The task is to find, among 12 films that contain cadmium, one with an electron affinity of 3.479 eV, to within 0.030 eV. Each candidate needs its own revPBE calculation in GPAW 26.7.0. All calculations use geometries relaxed beforehand with PBEsol. Previous calculations supply the band gap of all candidates, listed below.

| candidate | crystal structure | film | band gap (eV) |
|---|---|---|---|
| CdGeAs2(110) | – | 8 Å, As at the surface | 0.61 |
| Mg2Cd3O5(001) | – | 12 Å, Mg at the surface | 0.62 |
| CdPbSeS(11-20) | R3m | 8.1 Å | 1.32 |
| CdZnS2(11-20) | P3m1 | 3.9 Å | 2.90 |
| MgCd2AsP(11-20) | P3m1 | 4.2 Å | 1.02 |
| ZnCdTeSe(11-20) | P3m1 | 8.5 Å | 1.75 |
| MgZn2CdS4(11-20) | P3m1 | 9.8 Å | 2.45 |
| MgZnCdTe3(10-10) | P6_3mc | 7.7 Å | 1.84 |
| CdSiP2(11-20) | R3m | 3.9 Å | 1.39 |
| Cd2As3I(001) | C2/c | 7.8 Å | 0.38 |
| Cd2Ge2BiAs3(110) | – | 8 Å, Bi at the surface | 0.37 |
| Na2CdSnSe4(010) | C2/m | 9.9 Å | 0.54 |

Past results for films that contain cadmium guide the search. In these crystals a larger band gap mostly means a smaller electron affinity. MgCd2AsP(11-20) comes first, with an electron affinity of 3.757 eV. Since the value exceeds the target, ZnCdTeSe(11-20) comes next, with a larger band gap of 1.75 eV. It gives 3.598 eV. A linear estimate from the last two results points to a band gap near 2.30 eV. The closest remaining candidate is MgZn2CdS4(11-20) (2.45 eV), which yields 3.496 eV. The value is close enough to 3.479 eV, so this crystal is the answer.